# Finding the shear strain between [100] and [001] that gives BaSrHf2O6 (P4/mmm) a chosen band gap

We want the band gap of BaSrHf2O6 (P4/mmm) to come to 3.44 eV, within 0.01 eV, and ask which shear strain between [100] and [001] achieves this. The answer comes from PBEsol calculations in VASP. We can carry out runs at 0, +1.5, +3 and +4.5 % and at no other settings.

At +4.5 %, the starting point, the result is 3.37 eV. Starting at an end of the range gave a value that was too low. That leaves a single direction to search in, and the next choice is +1.5 %. It yields 3.51 eV. The last two points, joined by a straight line, reach the target at about +3.0 %. At +3 %, the nearest setting, the result is 3.44 eV. The search is finished, since this value is close enough to 3.44 eV. It took three runs.